Among 8 crystals of space group P-6m2, one with a Young's modulus of 77 GPa (tolerance 2 GPa) is wanted. Candidates are calculated singly with rVV10 in the unnamed plane-wave code.

Known values of volume per atom from earlier calculations are collected here for all candidates.

| candidate | volume per atom (Å³) |
|---|---|
| W3MoO8 | 11.7 |
| W3MoSe8 | 21.4 |
| TiMoTe4 | 27.5 |
| NbRuS4 | 19.1 |
| GaTlSeS | 27.2 |
| W3MoTe8 | 26.6 |
| W3MoS8 | 18.6 |
| NbWMo2S8 | 18.9 |

Among crystals of space group P-6m2, a larger volume per atom has mostly gone with a lower Young's modulus in earlier results. The search uses this to pick candidates. For W3MoS8, the first candidate, the calculated Young's modulus is 94 GPa. Too high. The next candidate, W3MoSe8, has a larger volume per atom of 21.4 Å³ and gives 82 GPa. Above the target, so the search turns to a larger volume per atom. W3MoTe8, at 26.6 Å³, yields 69 GPa. The search was aimed at 77 GPa and is now closed without a result. Going by the results and the rule used to pick candidates, the volume per atom should lie between 21.4 Å³ and 26.6 Å³. No untried candidate sits in that interval. The best approach came from W3MoSe8, with 82 GPa.